Wanted is the biaxial strain in the (0001) plane at which the volume per atom of Ti4CrC5 (R-3m) comes to 9.56 Å³, give or take 0.01 Å³. The answer comes from calculations with MACE-MPA-0 in MACE. Runs are possible only at -1.5, -1, -0.5 and 0 %.

The first run, at -0.5 %, gives 9.65 Å³. So far the value is too high. It is known that stretching a crystal usually gives it more volume. This points to -1 % as the next setting. The result is 9.59 Å³. The direction was right, but the step was too small. The next run is at -1.5 % and gives 9.52 Å³. Neither -1.5 % nor -1 % gives a result within the tolerance. They are neighbours, and 9.56 Å³ lies between their results. The nearest is -1 %, with 9.59 Å³. A straight line between the two reaches the target at about -1.21 %.